Calculations with GFN1-xTB in tblite 0.8.0 serve to locate the biaxial strain in the (001) plane at which B2PN (Cm) reaches a mean nearest-neighbour distance of 1.693 Å, within 0.001 Å. Runs are possible at -1.5, -0.75, 0, +0.75 and +1.5 % only, so the answer has to be one of these settings.

Starting at 0 %, the calculation gives 1.703 Å. It is known that stretching a crystal usually moves its atoms apart. With the current value too high, this points to -0.75 %, and the result there is 1.698 Å. The last two runs, joined by a straight line, point to about -1.50 %. The run is made at -1.5 %, the nearest available setting, with a result of 1.693 Å. This is within the tolerance, and the search ends after three runs.